# CdSiN2 (R3m): the pressure required for a given maximum zone-centre phonon frequency without LO shift

Calculations with PBE+D3 in CP2K were used to find the pressure at which CdSiN2 (R3m) has a maximum zone-centre phonon frequency without LO shift of 1147.82 cm⁻¹, within 4.00 cm⁻¹. The settings at which runs are possible are limited to 0, 4, 8 and 16 GPa.

A value of 1087.04 cm⁻¹ was obtained from the first run, at 4 GPa. Too low a value was obtained, and one run does not show which way to go. A second run at 16 GPa gave 1146.02 cm⁻¹. The target of 1147.82 cm⁻¹ is met within the tolerance, so no further runs were needed.